Which of 11 crystals that contain oxygen has an electronic permittivity of 3.759, within 0.100? The electronic permittivity is calculated for one candidate at a time, with PBEsol in the unnamed plane-wave code. The crystal structures were relaxed beforehand with another method, PBE. We start from known values of the band gap. Earlier calculations give them for all candidates, as listed below.

```
candidate           band gap (eV)
ZrTiPb2O6 (I4mm)              2.3
Ba3MgNb2O9 (P-3m1)            2.8
SrSb2O6 (P-31m)               2.7
HfTi3O8 (P-4m2)               2.4
CaSb2O6 (P-31m)               2.6
PbZrO3 (P4mm)                 2.1
ZrSiO4 (I4_1/amd)             4.5
Ba3Nb2ZnO9 (P-3m1)            2.9
Ba3CaNb2O9 (P-3m1)            2.8
Zr3HfO8 (P-4m2)               4.1
ZrHfTi2O8 (P-4m2)             2.3
```

Earlier results for crystals that contain oxygen show a trend. Those with a larger band gap mostly have a lower electronic permittivity. We use this to guide the choice. SrSb2O6 is the first candidate. It gives 3.560. This is under the target. Next is CaSb2O6, with a smaller band gap of 2.6 eV. The result is 3.700. The value fits the target within the tolerance. The search ends after two runs.